### Searching crystals of space group Cm that contain carbon for a given formation energy

Out of 11 crystals of space group Cm that contain carbon, we want the one with a formation energy of 0.2283 eV/atom, within 0.0200 eV/atom. Candidates are calculated in turn with MACE-MPA-0, using MACE.

Here is the volume per atom of each candidate, as found in earlier calculations.

| candidate | volume per atom (Å³) |
|---|---|
| Si4Ge2Sn3C5 | 15.7 |
| GeC | 12.4 |
| Si4Sn5C3 | 19.9 |
| Si5Ge3C2 | 16.2 |
| Si6GeC | 17.9 |
| Hf2Ta3C5 | 12.3 |
| Si5GeC2 | 15.3 |
| Ge13C3 | 18.4 |
| TaNb2C3 | 11.8 |
| Si4SnC | 19.8 |
| GeB12C2 | 8.0 |

Earlier results for crystals of space group Cm that contain carbon show that those with a larger volume per atom mostly have a higher formation energy. We use this to choose the next candidate.

First up is Si4SnC, which gives 0.3350 eV/atom. Too high, which points to a smaller volume per atom. Ge13C3, at 18.4 Å³, gives 0.3626 eV/atom. Ge13C3 went the wrong way despite its volume per atom. So volume per atom alone does not decide it, and the search goes on. Since that is too high, we choose Si5Ge3C2, with a smaller volume per atom of 16.2 Å³, and obtain 0.2240 eV/atom. So this crystal is the one we were looking for.